A search among crystals that contain indium for a chosen effective electron mass

My question here is which of 14 crystals that contain indium reaches an effective electron mass of 0.115 mₑ, with a tolerance of 0.010 mₑ. I answered it by calculating candidates one after another with LDA in SIESTA 5.4.2.

For each candidate I already have the band gap from previous calculations, which the following table lists.

| candidate | structure | band gap (eV) |
|---|---|---|
| Al3Ga2InN6 | Cm | 2.34 |
| YSc2InO6 | Cm | 3.23 |
| YScIn2N4 | R3m | 1.00 |
| Al3In2As3P2 | R3m | 0.88 |
| Ca2In2O5 | C2/c | 1.04 |
| NaIn2CuTe2Se2 | C2 | 0.35 |
| ZnInPTe | R3m | 0.52 |
| Ga4In4As3P5 | P1 | 0.55 |
| ScGa2InO6 | R3 | 2.88 |
| GaInS2 | P6_3mc | 0.96 |
| Mg2In2Te2S3 | P-3m1 | 1.01 |
| Ga3InSe2S2 | P3m1 | 0.87 |
| Al3GaIn4N8 | Pm | 1.05 |
| Al2Ga2InP5 | Imm2 | 1.33 |

For crystals that contain indium, previous results indicate that the effective electron mass is mostly larger when the band gap is larger. This tells me which candidate to take next. The search starts with Al3GaIn4N8. Its effective electron mass is 0.166 mₑ. This is too high, so I turned to a crystal with a smaller band gap: Ga3InSe2S2, whose band gap is 0.87 eV. It gives 0.116 mₑ. That matches the target of 0.115 mₑ, and the search among the crystals is complete.